Finding the pressure at which Ti2TaVSi4 (Pmm2) reaches a set change in volume per atom

The task is to find the pressure at which Ti2TaVSi4 (Pmm2) has a change in volume per atom of -6.64 %, to within 0.30 %. I use PBEsol in GPAW for the runs. The available settings are 4, 8, 12 and 16 GPa. I cannot run the calculation at any other value.

At 4 GPa, the first calculation yields -2.44 %. Because the first run, at the end of the range, gave a value that was too high, I could only move in one direction. I chose 12 GPa and obtained -6.53 %. That is within the tolerance, so the search stops here.